Calculations with optB88-vdW in SIESTA are used to find which of 10 crystals that contain molybdenum has a density of 8.893 g/cm³ to within 0.200 g/cm³, treating one candidate at a time. Values of mean atomic mass, already available for each candidate, are as follows.

| candidate | structure | mean atomic mass (u) |
|---|---|---|
| TiNbMo2S8 | P3m1 | 49.10 |
| ZrMoSi4 | Cmme | 49.92 |
| WMo3N4 | P-3m1 | 65.96 |
| MoN | P6_3mc | 54.98 |
| MoN | I4/mmm | 54.98 |
| TiMo | Cmmm | 71.91 |
| Ti3MoSi8 | P2/m | 38.69 |
| CrMoN2 | R-3m | 43.99 |
| W2MoO9 | P-3m1 | 50.64 |
| Ti2WMoSi8 | C222 | 50.02 |

For crystals that contain molybdenum, the density is mostly higher where the mean atomic mass is higher, according to earlier results. This relation informs the selection. Beginning with ZrMoSi4, the calculation yields a density of 5.334 g/cm³. This is below the target, so a crystal with a higher mean atomic mass is taken next. The choice is WMo3N4, whose mean atomic mass is 65.96 u, and it gives 10.694 g/cm³. To bring the result down, a candidate with a lower mean atomic mass is needed. The next calculation is for MoN (P6_3mc), with a mean atomic mass of 54.98 u, and gives 8.917 g/cm³. This lies within the tolerance, and the crystal is accordingly the one being looked for.